### Finding the strain along a shortest lattice vector under uniaxial stress that gives TiSn2Se3S3 (single layer) the required mean nearest-neighbour distance

This search finds the strain along a shortest lattice vector under uniaxial stress that brings the mean nearest-neighbour distance of TiSn2Se3S3 (single layer) to 2.5253 Å, with a tolerance of 0.0008 Å. All runs were done with PET-MAD-S 1.6+D3(BJ) in UPET. Only the settings -1, -0.5, 0, +0.5 and +1 % can be used here, so any value in between has to be judged from these runs.

The first run, at 0 %, gives 2.5273 Å. The current value is too high, and stretching a crystal usually moves its atoms apart. This points to -1 % as the next setting. The run gives 2.5200 Å. Drawing a straight line through the last two results, the target falls at about -0.27 %. The nearest setting we can use is -0.5 %. It gives 2.5232 Å. Between the neighbouring settings -0.5 % and 0 % the result passes through the target of 2.5253 Å, but neither setting lands inside the tolerance. The best available is 0 %, giving 2.5273 Å. A straight-line estimate places the crossing near -0.24 %.